Crystals of four elements: locating a crystal with a prescribed density

We searched 11 crystals of four elements for a crystal whose density equals 4.3 g/cm³ to within 0.3 g/cm³, calculating one candidate at a time with MACE-MPA-0 in MACE.

The search was guided by the known mean atomic mass of each candidate, given in the table below.

```
candidate	structure	mean atomic mass (u)
TaVSiC	R3m	68.00
LaNbSn2O6	C2/m	56.52
ZnCd5Se3S3	P3m1	80.04
Al3CoRhRu	Amm2	57.31
TaMo2CN2	Amm2	68.81
Al4Ga4As5P3	Pm	53.40
HfTiNb2C4	C2/m	57.53
AlInAg2Te4	I-4	108.49
Zr3Hf3C2N2	R32	86.12
HfNbCN	P4/mmm	74.35
Zr2Ru2AsP	P-6	81.75
```

Candidates were selected using the trend found earlier for crystals of four elements: a higher mean atomic mass mostly came with a higher density.

The search began with TaMo2CN2, which gave 11.1 g/cm³. The result was too high, so a crystal with a lower mean atomic mass was chosen next: Al4Ga4As5P3, with a mean atomic mass of 53.40 u. It gave 3.9 g/cm³. According to a linear estimate, the target corresponded to a mean atomic mass of about 54.26 u. The next candidate was LaNbSn2O6 (56.52 u), which gave 5.8 g/cm³. No further candidate was calculated. Taken together, the results and the search rule indicated mean atomic mass between 53.40 u and 56.52 u for the wanted crystal, yet no untried candidate had a value there. Of all the results, that of Al4Ga4As5P3 came closest, with 3.9 g/cm³.